### Crystals that contain nitrogen: screening for a target band gap

This report follows a search among 13 crystals that contain nitrogen. The target is a band gap of 1.80 eV within 0.10 eV, and we calculate each candidate with LDA in GPAW 26.7.0. We relax the crystal structures with PBE before these calculations. The table below lists the mean atomic mass of each candidate, which is already known.

| candidate | structure | mean atomic mass (u) |
|---|---|---|
| Al2InN3 | R3 | 35.13 |
| B2PN | P3m1 | 16.65 |
| ZrMoCN | P3m1 | 53.30 |
| YAl4N5 | Immm | 26.69 |
| Sc2Al3InN6 | Amm2 | 30.81 |
| In8P3N5 | P3m1 | 67.59 |
| ZrSi4GeN8 | Pm | 27.73 |
| SrLi2PbN2 | Fmmm | 56.12 |
| Ti4SN4O | Cm | 29.56 |
| AlIn5N6 | P31m | 57.09 |
| ScAlGa2N4 | Pm | 33.43 |
| AlGa3In4PN7 | Pm | 51.53 |
| TaAlN2 | P-3m1 | 58.99 |

The choice follows a trend from earlier results for crystals that contain nitrogen: where the mean atomic mass is higher, the band gap is mostly smaller.

We start with SrLi2PbN2, which gives 0.00 eV. The last value lies below the target, so the next candidate needs a lower mean atomic mass. We choose ZrSi4GeN8 (27.73 u), which gives 2.59 eV. A linear estimate from the last two results suggests a mean atomic mass of roughly 36.39 u. The closest remaining candidate is Al2InN3, with 35.13 u, whose calculation yielded 1.84 eV. This crystal meets the criterion, and the search closes.